Using PBEsol in VASP, I calculated the elastic constant C33 for one candidate at a time, to find which of 9 crystals that contain gallium reaches 136 GPa within 6 GPa. For each candidate, the formation energy has been calculated previously and is given in the following table.

```
candidate	formation energy (eV/atom)
AlGaS3 (R32)	-0.830
GaIn2Bi2P (I-4m2)	0.020
YAl2GaN4 (P-42m)	-1.128
AlGa3Se6 (R3)	-0.512
SrGaGeH (P3m1)	-0.533
GaInS3 (R3c)	-0.555
Ga3InSb2As2 (P3m1)	-0.154
Ga3InSb3As (P3m1)	-0.096
Zn2GaIn3O8 (R-3m)	-1.647
```

To choose the next candidate, I relied on earlier results for crystals that contain gallium: those with a higher formation energy mostly show a lower elastic constant C33. I began with Zn2GaIn3O8, whose elastic constant C33 came out as 261 GPa. To bring the value down, the next crystal needed a higher formation energy. I took GaInS3, with −0.555 eV/atom, and the result was 124 GPa. As the value was too low, I moved to AlGaS3, whose formation energy of −0.830 eV/atom is lower. It gave 171 GPa. I regret that the search ended without finding a crystal that meets the requirement. By the rule that guided it and by the results obtained, the formation energy of the wanted crystal should fall between −0.830 eV/atom and −0.555 eV/atom. No untried candidate lies in that interval. Of all the crystals computed, GaInS3 came closest, with 124 GPa.